## Finding the right strain along [001] under uniaxial stress for a chosen mean nearest-neighbour distance in Pb2SeS (P4/nmm)

At which strain along [001] under uniaxial stress does the mean nearest-neighbour distance of Pb2SeS (P4/nmm) reach 2.9259 Å, to within 0.0030 Å? Calculations with PBEsol in VASP can answer that. Runs are possible at -2.4, -1.6, -0.8 and 0 %, and at no other settings.

Starting at 0 %, the calculation gives 2.9550 Å. It is well established that stretching a crystal usually moves its atoms apart. Given that the current value is too high, -1.6 % is the natural next choice, and it yields 2.9245 Å.

That meets the target: at -1.6 %, the value is 2.9245 Å, after two runs in all. Interpolated between the calculated points, the setting for exactly 2.9259 Å comes to about -1.527 %.